# Looking among crystals of space group P-3m1 for one with a given density

The aim is to find, among 10 crystals of space group P-3m1, a crystal whose density is 4.5 g/cm³ to within 0.2 g/cm³. Each candidate is calculated in turn with PBE+D3(BJ) using Quantum ESPRESSO 7.5. The table below gives the mean atomic mass of each candidate, which is already available.

| candidate | mean atomic mass (u) |
|---|---|
| BiSe | 143.98 |
| Mg3As2 | 44.55 |
| Mg3Bi2 | 98.17 |
| In2SeS2 | 74.55 |
| Ge2P2Te | 66.96 |
| CdAg2GeO4 | 58.10 |
| Mg3Sb2 | 63.29 |
| MgAl2H8 | 7.85 |
| InCuI4 | 114.33 |
| In2Te3 | 122.49 |

Among crystals of space group P-3m1, earlier results indicate that a higher mean atomic mass usually goes with a higher density. That trend is used to guide the search.

1. First up is In2Te3, with a result of 6.7 g/cm³.
2. Being too high, this calls for a candidate with a mean atomic mass that is lower. In2SeS2, at 74.55 u, gives 4.6 g/cm³.

That matches the target of 4.5 g/cm³, and the search ends after two runs.